Determination of the thickness of a hydrogen-capped film with (10-10) faces at which GeC (wurtzite) attains a specified band gap

For GeC (wurtzite), the thickness of a hydrogen-capped film with (10-10) faces is to be found at which the band gap equals 2.9 eV within 0.1 eV. Runs are made with PBEsol in GPAW 26.7.0. Runs are limited to the following settings: 5.6, 8.4, 11.2 and 14 Å.

A first calculation is made at 11.2 Å, with the result 2.5 eV.

As the result is too low and a single run does not indicate the direction, a second calculation is performed at 8.4 Å, yielding 2.6 eV.

The direction is correct, but a larger step is needed. At 5.6 Å, a value of 2.9 eV is found.

The result agrees with the target, 2.9 eV, to within the tolerance. The search is therefore stopped.